The aim is to find, among 10 crystals that contain scandium, one with a band gap of 0.390 eV within 0.080 eV. Candidates are calculated one at a time with PBE in VASP. The table below lists the mean nearest-neighbour distance for each candidate, taken from earlier calculations.

| candidate | structure | mean nearest-neighbour distance (Å) |
|---|---|---|
| Y2Sc3AlN6 | Pmmm | 2.2646 |
| ScAl2Ga2N5 | P1 | 2.0541 |
| ScNiSb | half-Heusler | 2.6502 |
| Y3Sc3InN7 | R3m | 2.3421 |
| Sc2RuBiO6 | R3 | 2.0845 |
| Sc2Ga2SiO8 | C2/m | 1.8600 |
| ScAg2 | I4/mmm | 2.9308 |
| YScIn2N4 | Cm | 2.3072 |
| ScZr3 | Cu3Au type | 3.2048 |
| Ba2Sc3Au3O8 | R32 | 2.1045 |

Among crystals that contain scandium, a larger mean nearest-neighbour distance has in earlier results mostly gone with a smaller band gap. The search makes use of this. Starting with YScIn2N4, the result is 1.054 eV. The result exceeds the target, so the search turns to a larger mean nearest-neighbour distance. With ScNiSb, whose mean nearest-neighbour distance is 2.6502 Å, the value is 0.255 eV. Since the result is too low, Y3Sc3InN7 is chosen next for its smaller mean nearest-neighbour distance of 2.3421 Å. The result is 0.397 eV. The crystal therefore meets the requirement, and the search stops after three runs.